### Search of crystals that contain oxygen for a set value of band gap

The aim is to find which of 14 crystals that contain oxygen has a band gap of 3.9 eV, to within 0.2 eV. The band gap is calculated with r2SCAN+D3(BJ) in GPAW, one candidate at a time. Each structure had first been relaxed with r2SCAN. Each candidate is listed below together with its mean atomic mass, which is already known.

```
candidate	structure	mean atomic mass (u)
SrGeTeO6	P312	42.6
Ag2O	Pn-3m	77.2
Cu2O	Pn-3m	47.7
Mg3ZnO4	P-43m	25.3
CdAgHCO3	P-6m2	40.2
CsCdAs3O6	R3	51.5
CaHClO	P6_3mc	23.1
In2O	Pn-3m	81.9
GeO2	rutile	34.9
Al2O3	R-3c	20.4
Si2GePbO8	C2	38.7
RbClO3	R3m	33.8
Na2GeO3	Cmc2_1	27.8
InCuO2	R-3m	52.6
```

Earlier results for crystals that contain oxygen show that those with a higher mean atomic mass mostly have a smaller band gap. This trend, which holds for crystals that contain oxygen, guides the choice of candidates.

The search starts with GeO2, which gives 2.3 eV.

Since the result falls short of the target, Al2O3 is chosen next for its lower mean atomic mass of 20.4 u. Its value is 7.2 eV.

Joining the last two results by a straight line gives a mean atomic mass of about 30.2 u for the target. Na2GeO3, with 27.8 u, is the closest of those remaining and gives 3.8 eV.

The crystal sought has therefore been found, after three runs.